I look for a density of states near the Fermi level of 0.885 states/eV per atom, within 0.050 states/eV per atom, among 16 films that contain titanium. The calculations are done with PBE in the unnamed code, one crystal at a time. Earlier calculations give me the mean nearest-neighbour distance for each candidate, as follows.

```
candidate,crystal structure,film,mean nearest-neighbour distance (Å)
TiNi4Si2Ge(010),–,"12 Å, Ti at the surface",2.339
Ti3Pd5(110),P4/mmm,11.7 Å,2.624
TiVSi2Ge2(110),F222,8.4 Å,2.507
HfTi3B2C2(100),–,"9 Å, Hf at the surface",2.020
Ti3Au(111),Cu3Au type,9.3 Å,2.846
TiNbSiGe(010),Cm,5.4 Å,2.498
Ti4O5(100),I4/m,6.6 Å,1.981
Hf3Ti2N5(100),C2/m,9.1 Å,2.092
Ti2MnCo(110),P4/mmm,6.3 Å,2.517
HfTiN2(001),Pmmn,5.3 Å,2.138
TiPtSi2(010),Pmc2_1,18.7 Å,2.424
TiTa3(110),Fm-3m,9.3 Å,2.746
TiWCN(11-20),P3m1,8.7 Å,2.088
TiCo2Hg(110),Heusler,4.3 Å,2.326
TiCu(101),P4/nmm,11.1 Å,2.583
TiN(110),rock salt,9.0 Å,2.048
```

Earlier results for films that contain titanium show that those with a larger mean nearest-neighbour distance mostly have a higher density of states near the Fermi level. I use this to guide my choice.

For TiVSi2Ge2(110), the first candidate, I find 0.787 states/eV per atom.

The value falls short, so I look for a larger mean nearest-neighbour distance and pick TiCu(101), at 2.583 Å. Its result is 0.900 states/eV per atom.

That is within the tolerance, so this is the crystal I was looking for.